### The mean nearest-neighbour distance of crystals of space group I-42m and the search for a match

Among 14 crystals of space group I-42m, we seek one whose mean nearest-neighbour distance is 2.207 Å, within 0.030 Å. Calculations with mBEEF in VASP 6.6.1 check the candidates one at a time.

The table below gives the mean atomic mass of each candidate, which is known in advance.

| candidate | mean atomic mass (u) |
|---|---|
| BaNa2SiTe4 | 90.2 |
| Mn2AlAgO4 | 38.6 |
| MgCd2HgS4 | 72.2 |
| Al4CN2O | 20.5 |
| Zr3SnO8 | 43.4 |
| BaNa2SiSe4 | 65.9 |
| ZrSn3O8 | 47.9 |
| AlCd2AgO4 | 53.0 |
| SrCaTi2O6 | 31.9 |
| Al4SeCN2 | 28.4 |
| BaNa2SiS4 | 42.5 |
| GaAgHg2Te4 | 136.1 |
| SrEuTi2O6 | 43.1 |
| MgCu2SiS4 | 38.5 |

For crystals of space group I-42m, earlier results point one way. When the mean atomic mass is higher, the mean nearest-neighbour distance is mostly larger too. That helps decide which candidate to try.

BaNa2SiS4 comes first. It gives 2.422 Å. To bring the value down, we need a lower mean atomic mass. Al4SeCN2 has 28.4 u and gives 1.991 Å. Fitting a straight line to the last two results gives a mean atomic mass of about 35.5 u. So MgCu2SiS4 is next, at 38.5 u. Its result is 2.219 Å. This crystal is the one that was sought, and the search stops.